The aim is to find, among 8 crystals with the cubic perovskite structure, a crystal with an elastic constant C12 of 127 GPa, to within 3 GPa. Each candidate is calculated in turn with WC in Quantum ESPRESSO.

I start from the volumes per atom of the candidates, which earlier calculations provide:

| candidate | volume per atom (Å³) |
|---|---|
| KCdF3 | 17.03 |
| KZnF3 | 13.34 |
| TiGeO3 | 11.35 |
| SrZrO3 | 14.14 |
| KMgF3 | 12.74 |
| SrSnO3 | 13.44 |
| SrHfO3 | 13.90 |
| SrTiO3 | 11.83 |

Within crystals with the cubic perovskite structure, earlier results link a larger volume per atom to a lower elastic constant C12 in most cases. I let this steer the search.

1. I start with KMgF3, which gives 38 GPa.
2. Too low. I pick TiGeO3, with a smaller volume per atom of 11.35 Å³, and get 125 GPa.

The result is close enough to 127 GPa. I take this crystal as the answer.